## Matching a wanted formation energy with one of the crystals that contain aluminium

Which of 12 crystals that contain aluminium has a formation energy of -0.841 eV/atom, within 0.100 eV/atom? We calculate the formation energy for one candidate at a time, with r2SCAN in the unnamed plane-wave code.

We start from the volume per atom values of the candidates, which come from earlier calculations:

<table>
<tr><th>candidate</th><th>structure</th><th>volume per atom (Å³)</th></tr>
<tr><td>Al2B4Sb2As3P</td><td>Cm</td><td>17.898</td></tr>
<tr><td>BaHfAl2O6</td><td>P4/mmm</td><td>10.423</td></tr>
<tr><td>Al4SnPbO8</td><td>Pm</td><td>14.171</td></tr>
<tr><td>Al3Ag5</td><td>Cmmm</td><td>16.309</td></tr>
<tr><td>Al5SbAsP3</td><td>R3m</td><td>22.633</td></tr>
<tr><td>AlSbAsN</td><td>P3m1</td><td>20.795</td></tr>
<tr><td>AlIn5N6</td><td>Pmm2</td><td>14.619</td></tr>
<tr><td>Al3Ga3As4P2</td><td>P1</td><td>21.984</td></tr>
<tr><td>Al3CoCu</td><td>P3m1</td><td>13.864</td></tr>
<tr><td>AlGa3In2P6</td><td>Cm</td><td>22.244</td></tr>
<tr><td>Ta3AlC</td><td>Pm-3m</td><td>15.558</td></tr>
<tr><td>TiAl2BiO6</td><td>R32</td><td>10.079</td></tr>
</table>

For crystals that contain aluminium, earlier results suggest that the formation energy is mostly higher when the volume per atom is larger. We let this guide the search. Candidate one is AlSbAsN, and its formation energy is 0.407 eV/atom. To come down, we choose Ta3AlC, whose volume per atom is smaller, at 15.558 Å³. Its result is -0.161 eV/atom. This lies above the target. A crystal with a smaller volume per atom comes next, namely Al4SnPbO8 (14.171 Å³), and the result is -2.703 eV/atom. Draw a straight line through the last two results: it reaches the target at a volume per atom of about 15.187 Å³. Among those left, AlIn5N6 with 14.619 Å³ is nearest. Its result is -0.304 eV/atom. Here the search finds nothing. Going by the results and by the rule that guided the search, the volume per atom of the wanted crystal should lie between 14.171 Å³ and 14.619 Å³. No untried candidate has a volume per atom in that range. Of all results, the one for AlIn5N6 came closest, at -0.304 eV/atom.